**Fermi velocity of Ta (bcc) as a function of biaxial strain in the (110) plane**

The question is this. At what biaxial strain in the (110) plane does the Fermi velocity of Ta (bcc) reach 5.971 ×10⁵ m/s, within 0.030 ×10⁵ m/s? We answer it with r2SCAN calculations in VASP. The available settings are 0, +1.5, +3 and +4.5 %. No others can be run.

We start at 0 %. The result is 6.118 ×10⁵ m/s. The first setting was the outermost one available. Its value was too high. So the remaining choices all lie on one side. We try +1.5 % next and obtain 5.962 ×10⁵ m/s. The target is met, so the search finishes. An interpolation between the runs puts the exact value of 5.971 ×10⁵ m/s at roughly +1.41 %.